A search over crystals of three elements for a set maximum zone-centre phonon frequency without LO shift

We have 14 crystals of three elements. We look for one with a maximum zone-centre phonon frequency without LO shift of 232.0 cm⁻¹, within 20.0 cm⁻¹. Each candidate is calculated separately with r2SCAN, using VASP.

We already know the mean nearest-neighbour distance of every candidate from earlier calculations. The values are as follows.

| candidate | structure | mean nearest-neighbour distance (Å) |
|---|---|---|
| Sr6GeO8 | Fm-3m | 2.27 |
| Al2AsN | P4/mmm | 2.36 |
| InBiTe2 | R-3m | 3.21 |
| CsAuSe | Cmcm | 2.84 |
| TiVO3 | cubic perovskite | 2.06 |
| Hg2SeS | R3m | 2.60 |
| Si7PbC8 | F-43m | 1.91 |
| HfSiGe2 | P-4m2 | 2.48 |
| Al4AsP3 | Pmm2 | 2.38 |
| AlAgSe2 | I-42d | 2.46 |
| MgNi3C | Pm-3m | 2.05 |
| KNaSe | half-Heusler | 3.16 |
| GaIn2Sb3 | Imm2 | 2.72 |
| K2CaF4 | I4/mmm | 2.30 |

To choose, we look at earlier results for crystals of three elements. There, a lower maximum zone-centre phonon frequency without LO shift mostly goes with a larger mean nearest-neighbour distance. The first candidate is MgNi3C. Its maximum zone-centre phonon frequency without LO shift comes out as 591.8 cm⁻¹. The value exceeds the target. Next is GaIn2Sb3, with a larger mean nearest-neighbour distance, namely 2.72 Å. The calculation gives 208.4 cm⁻¹. A straight line through the last two results puts the target at a mean nearest-neighbour distance of about 2.68 Å. Of the crystals left, Hg2SeS comes nearest, with 2.60 Å. It gives 240.5 cm⁻¹. This crystal meets the target of 232.0 cm⁻¹. We stop after three runs.